The aim is to find which of 11 crystals with the zinc-blende structure has a band gap of 1.26 eV, within 0.10 eV. The band gap is calculated with PW91 in FLEUR, one candidate at a time. Before the calculations, each structure was relaxed with PBEsol. Known values of the mean atomic mass for the candidates:

| candidate | mean atomic mass (u) |
|---|---|
| GaP | 50 |
| MgSe | 52 |
| AlN | 20 |
| GaSb | 96 |
| BAs | 43 |
| BSb | 66 |
| GeSn | 96 |
| HfC | 95 |
| CoGe | 66 |
| TiC | 30 |
| SiGe | 50 |

Among crystals with the zinc-blende structure, a higher mean atomic mass has mostly gone with a smaller band gap in earlier results. The search uses this as a guide. First, CoGe is calculated: 0.00 eV. This is too low, so a crystal with a lower mean atomic mass is next: BAs, at 43 u. It gives 1.21 eV. This lies within tolerance, so this crystal is the one sought.